Which of 13 crystals that contain platinum has a Fermi velocity of 3.0 ×10⁵ m/s, to within 0.1 ×10⁵ m/s? Calculations with PBEsol in VASP, one candidate at a time, answer this.

The table below lists the volume per atom for each candidate, taken from earlier calculations.

| candidate | volume per atom (Å³) |
|---|---|
| AlNiAgPt (F-43m) | 13.98 |
| NiPtIr2 (Pmmm) | 13.49 |
| CoPtW2 (Pmm2) | 14.01 |
| ScPt2Sn (Heusler) | 17.43 |
| ZnPtSeO (R3m) | 14.83 |
| MnPtSb (half-Heusler) | 19.29 |
| MnNiPdPt (P2/m) | 13.51 |
| PtW (Pmma) | 15.06 |
| NiPd2Pt (Pmm2) | 13.75 |
| PtMoSi (I4mm) | 14.15 |
| NbPtSi2 (Pmmm) | 14.35 |
| ScPt2W (Amm2) | 16.20 |
| YZnPt (I4mm) | 18.60 |

Previous results for crystals that contain platinum point to a trend: a larger volume per atom mostly comes with a higher Fermi velocity. The search follows this trend.

1. The first candidate is CoPtW2, and its Fermi velocity comes out as 4.5 ×10⁵ m/s.
2. Too high, then, so we look for a smaller volume per atom and pick NiPtIr2 (13.49 Å³). The result is 3.0 ×10⁵ m/s.

This is the crystal we were looking for, so the search ends here.